Search over biaxial strain in the (001) plane for a target mean nearest-neighbour distance in Ta3Mo (P4/mmm)

Objective: a mean nearest-neighbour distance of 2.772 Å ± 0.001 Å for Ta3Mo (P4/mmm), reached by adjusting the biaxial strain in the (001) plane. Method: LDA, run in SIESTA 5.4.2. Calculations are restricted to the settings -2.25, -1.5, -0.75 and 0 %.

The first run, at 0 %, gives 2.782 Å. Status: the value is too high. It is known that stretching a crystal usually moves its atoms apart. Setting −0.75 % lies on the side this indicates, and its result is 2.776 Å. By a linear estimate the target lies at about −1.25 %. The nearest setting, −1.5 %, is run next and gives 2.769 Å. The search stops here without a result inside the tolerance. The target, 2.772 Å, falls between the values from the neighbouring settings −1.5 % and −0.75 %. Setting −1.5 % gives the closest value, 2.769 Å. By linear interpolation, the target would be reached at about −1.18 %.